**Screening crystals that contain molybdenum by effective hole mass**

The task is to identify which of 10 crystals that contain molybdenum has an effective hole mass within 0.010 mₑ of 0.691 mₑ, calculating the effective hole mass with r2SCAN in VASP for one candidate at a time. Lattice parameters and atomic positions were fixed at the values from a PBE+D3(BJ) relaxation.

The table below lists the minimum direct gap of every candidate, taken from earlier calculations.

```
candidate           minimum direct gap (eV)
Mo4Te2Se3S3 (P3m1)                     0.63
WMo3S8 (P-6m2)                         1.70
W3MoSe2S6 (Cm)                         1.51
Mo2SeS3 (P2/m)                         1.43
WMoSeS3 (Cm)                           1.65
WMo3Se5S3 (P3m1)                       0.54
MoSe2 (R3m)                            1.64
MoSe2 (P6_3/mmc)                       1.56
NbReMo2Se8 (Imm2)                      1.29
WMoSe4 (P-6m2)                         1.44
```

Earlier results show a trend for crystals that contain molybdenum. Those whose minimum direct gap is larger mostly have a smaller effective hole mass, and this guides the selection. The search begins with Mo2SeS3, which gives 0.746 mₑ. That is too high, so a crystal with a larger minimum direct gap comes next: MoSe2 (R3m), with a minimum direct gap of 1.64 eV. It gives 0.829 mₑ. Against expectation, MoSe2 (R3m) moves the result away from the target. The minimum direct gap is therefore not the only factor, and further candidates follow. Since the value is above the target, the next candidate has a larger minimum direct gap: WMo3S8 at 1.70 eV, giving 0.686 mₑ. This value matches the target of 0.691 mₑ within the tolerance, so the search ends with this crystal.